Calculations with PBE+D3(BJ), performed in VASP, are used to find the biaxial strain in the (0001) plane that brings the minimum direct gap of MoS2 (R3m) to 1.64 eV within 0.02 eV. Runs are possible at 0, +0.75, +1.5 and +2.25 % only, and no other settings were considered.

The search is started at 0 %, which yields 1.77 eV. Since the value at the extreme setting used first was too high, the search was continued on the only remaining side, with +1.5 %. A value of 1.61 eV was obtained. The target is bracketed by the runs at 0 % and +1.5 %. A calculation at +0.75 %, between the two, gives 1.69 eV. The results for +0.75 % and +1.5 %, two adjacent settings, lie on either side of 1.64 eV, and both lie outside the tolerance. +1.5 % gives the closest value, 1.61 eV. A linear estimate between the two results places the target at about +1.22 %.